At which biaxial strain in the (0001) plane does the mean nearest-neighbour distance of TiSi2C3 (P3m1) reach 1.8672 Å, within 0.0020 Å? This section answers the question with PBEsol calculations in Quantum ESPRESSO. Calculations are available only at -4.5, -3, -1.5 and 0 %.

At 0 %, the starting point, the value is 1.9090 Å. So far the value is too high. It is known that stretching a crystal usually moves its atoms apart. The next run accordingly used -1.5 % and obtained 1.8962 Å.

A linear estimate from the last two runs places the target near -4.9 %. The closest setting that can be used is -4.5 %, and it yields 1.8664 Å. This satisfies the tolerance around the target 1.8672 Å, and the search concludes after three runs.

The table below lists all runs described above in the order in which they were carried out.

| strain (%) | mean nearest-neighbour distance (Å) |
|---|---|
| 0 | 1.9090 |
| -1.5 | 1.8962 |
| -4.5 | 1.8664 |